Target: a mean nearest-neighbour distance of 2.7063 Å for In6Se7 (P2_1/m), within 0.0009 Å. The setting varied is pressure, and each run uses LDA in CP2K. Calculations are restricted to 0, 1, 2 and 3 GPa, with no values in between.

The first run, at 2 GPa, gives 2.6925 Å.

Current value: too low. As pressure usually brings the atoms closer together, the search turns to 0 GPa, which returns 2.7062 Å.

The result is close enough to the target, and no further runs are needed.